At which strain along [110] under uniaxial stress does the volume per atom of Ti3AlN (Pm-3m) reach 14.167 Å³, within 0.010 Å³? This was determined with PBE calculations in VASP. At -3, -1.5, 0, +1.5 and +3 %, and at no other setting, runs could be performed.

A value of 13.953 Å³ is obtained in the first run, at -3 %. So far the result is too low, and stretching a crystal usually gives it more volume. The search therefore moves to 0 %, where the value is 14.066 Å³. A linear estimate from the last two points puts the target near +2.7 %, so the next run is at +3 %, the closest available setting. It yields 14.163 Å³. That is close enough to 14.167 Å³, and the search concludes after three runs.

All runs described above are listed below in the order in which they were made.

| strain (%) | volume per atom (Å³) |
|---|---|
| -3 | 13.953 |
| 0 | 14.066 |
| 3 | 14.163 |